### Screening crystals of four elements by elastic constant C11

Which of 10 crystals of four elements has an elastic constant C11 of 498 GPa, within 10 GPa? To find out, I calculated the elastic constant C11 of the candidates one at a time with PET-OMAD-S+D3(BJ) in UPET.

The table below lists the volume per atom of each candidate, as known from earlier calculations.

\begin{tabular}{lr}
\hline
candidate & volume per atom (Å³) \\
\hline
Mg4SiSn3N8 (P3m1) & 12.85 \\
Sc2Al3GaN6 (P3m1) & 9.23 \\
GaAg2BSe4 (I-4) & 20.70 \\
Mg2ZnCdSe4 (P3m1) & 24.83 \\
GaInB2N4 (P-42m) & 9.03 \\
Al4In3As4P3 (R3m) & 23.28 \\
CsKPdF6 (F-43m) & 17.22 \\
AlGa5As4P2 (R3) & 21.18 \\
Li2VBiO6 (R3) & 10.49 \\
YSc2InN4 (P4mm) & 12.06 \\
\hline
\end{tabular}

The search was guided by a trend seen in earlier results for crystals of four elements, namely that a larger volume per atom mostly comes with a lower elastic constant C11. I began with Al4In3As4P3, whose elastic constant C11 came out as 120 GPa. The result being too low, the next candidate was Sc2Al3GaN6, which has a smaller volume per atom (9.23 Å³). It gave 492 GPa. This crystal is therefore the one sought, found after two runs.